At which pressure does the lattice parameter a of AlGa2AsP2 (P3m1) reach 3.8414 Å, within 0.0040 Å? We answer this with PBEsol calculations in Quantum ESPRESSO. Runs are possible only at 0, 2, 4 and 6 GPa.

We start at 6 GPa. The result is 3.8175 Å. The last result is too low, and pressure usually shortens the lattice parameters. The next setting is 4 GPa. It yields 3.8430 Å. The target is met within the tolerance, and the search is complete. For exactly 3.8414 Å, interpolation between runs gives a setting of about 4.13 GPa.